# Which thickness of a film with (11-20) faces brings the band gap of KBrO3 (R3m) to its target value

We have been determining, by calculation with PBE+D4 in CP2K, which thickness of a film with (11-20) faces gives KBrO3 (R3m) a band gap of 3.78 eV to within 0.03 eV. The set of settings we were able to run comprises 5.9, 8.9, 11.8 and 14.8 Å and nothing else.

Our starting point was 5.9 Å, where the calculation gave 4.19 eV. Since the first result was too high and had come from a setting at the edge of the range, every remaining candidate lay on a single side of it. The search moved to 8.9 Å, and this run gave 3.79 eV. That is close enough to the target of 3.78 eV, and no further runs were needed.